A worked example: strain along [1-100] under uniaxial stress and the volume per atom of WMoSe2S2 (P-6m2)

The task is to find the strain along [1-100] under uniaxial stress at which WMoSe2S2 (P-6m2) has a volume per atom of 18.78 Å³. A result within 0.02 Å³ counts. We use PET-OMat-S+D3(BJ) in UPET. Keep in mind that we cannot pick any setting we like. Runs exist for -2, -1, 0, +1 and +2 % and nothing else.

We begin with a run at 0 %. It returns 18.66 Å³. We are too low at the moment. Recall that stretching a crystal usually gives it more volume. This points us to +2 %, which gives 18.88 Å³. Draw a straight line through the last two runs. It reaches the target at about +1.1 %. The nearest available setting is +1 %. It gives 18.77 Å³. This is within the tolerance, and the search ends. In total we made three runs.

Below, each run appears once, in the order in which it was made.

```
strain (%)  volume per atom (Å³)
0                          18.66
2                          18.88
1                          18.77
```